Search among films that contain selenium for a target electron affinity

We set out to find which of 9 films that contain selenium has an electron affinity of 3.7 eV, within 0.1 eV, calculating the electron affinity with PBEsol in VASP for one candidate at a time. For each of the candidates, the band gap is available from previous calculations, as shown below.

| candidate | crystal structure | film | band gap (eV) |
|---|---|---|---|
| Cd5Te4Se(100) | I-4m2 | 9.1 Å | 1.31 |
| Li2Se(111) | antifluorite | 13.7 Å | 3.09 |
| Ag4TeSe(010) | Pc | 8.7 Å | 0.48 |
| Zn5TeSe3S(010) | Imm2 | 8.0 Å | 1.52 |
| Hg2SeS(110) | Pmc2_1 | 7.4 Å | 0.61 |
| Pb6SeS5(10-10) | P-3m1 | 7.3 Å | 0.90 |
| GaAgSe2(110) | I-42d | 8.4 Å | 1.42 |
| KNaSe(110) | half-Heusler | 10.3 Å | 1.91 |
| Rb2Se3(110) | Cmc2_1 | 6.2 Å | 1.34 |

Within films that contain selenium, earlier results show the band gap and the electron affinity moving in opposite directions for the most part, with a larger band gap mostly meaning a smaller electron affinity, and this informed the order of the search. For Ag4TeSe(010), the first candidate, the electron affinity turned out to be 4.3 eV. With the value above the target, we moved to Hg2SeS(110), whose band gap of 0.61 eV is larger, and found 4.8 eV. Against our expectation, Hg2SeS(110) took us further from the target, which shows that the band gap is not the only factor involved. The search went on nonetheless. Since the value lay above the target, the next candidate was Cd5Te4Se(100), which has a larger band gap of 1.31 eV, and its calculation returned 4.0 eV. The last two results, joined by a straight line, suggest a band gap of about 1.57 eV. The nearest remaining candidate is Zn5TeSe3S(010) (1.52 eV), for which we found 3.8 eV. This brought the search to an end after four runs: Zn5TeSe3S(010) gives 3.8 eV, as close to 3.7 eV as required.